Calculations with PET-OMat-S+D3(BJ) in UPET 0.3.1 were made to find at which biaxial strain in the (100) plane the mean nearest-neighbour distance of Cd4HgTe3Se2 (Imm2) would come to 2.7369 Å, with a tolerance of 0.0009 Å. No settings other than -1, -0.5, 0, +0.5 and +1 % could be used for the runs.

The value obtained in the first run, at 0 %, was 2.7442 Å. So far the result had been too high. It is known that stretching a crystal usually moves its atoms apart. The search therefore moved to -1 %, and this gave 2.7351 Å. The target was bracketed by the runs at -1 % and 0 %. A run at -0.5 %, which lay between them, gave 2.7397 Å. No setting met the tolerance. The target of 2.7369 Å fell between the results for the adjacent settings -1 % and -0.5 %, of which -1 % came closer with 2.7351 Å. Linear interpolation placed the target at about -0.80 %.